Calculations with PBEsol+D3 in GPAW are used to find which of 10 crystals that contain gallium has an effective electron mass of 0.132 mₑ. Candidates are taken one by one, and a deviation of up to 0.010 mₑ is accepted. The structures come from an earlier relaxation with PBE.

The band gap of each candidate is known from earlier calculations:

```
candidate              band gap (eV)
Al2Ga2P3N (Cm)                 0.929
Zn2Al2GaInO8 (Pm)              1.681
AlGaInN3 (Cm)                  1.170
Al2Ga2P3N (Pm)                 0.989
Ga2CdSe4 (I-4)                 1.253
AlGaSbAs (I2_12_12_1)          0.518
Ga3PO7 (R3m)                   3.007
AlGa2As2P (Imm2)               0.928
Mg2Al3GaO8 (C2/m)              3.695
GaAlAs2 (P-4m2)                0.814
```

For crystals that contain gallium, earlier results show that the effective electron mass is mostly larger where the band gap is larger. This helps in choosing which candidate to try.

1. The first calculation, for Mg2Al3GaO8, gives 0.327 mₑ.
2. Since the value is too high, Ga2CdSe4 is chosen next for its smaller band gap, 1.253 eV. It gives 0.129 mₑ.

With 0.129 mₑ, Ga2CdSe4 meets the target. In total, two runs were made.